Determination of the biaxial strain in the (001) plane at which K2Te (antifluorite) attains a target minimum direct gap

Target: a minimum direct gap of 2.210 eV (tolerance 0.007 eV) for K2Te (antifluorite), adjusted through the biaxial strain in the (001) plane. Method: PBEsol, GPAW. Within this data set, the setting takes the values -2, -1, 0, +1 and +2 % only.

At -1 %, the first calculation yields 2.280 eV.

The result lies above the target. A second run at +1 %, needed to establish the direction, gives 2.210 eV.

This meets the target within the tolerance, so the search terminates.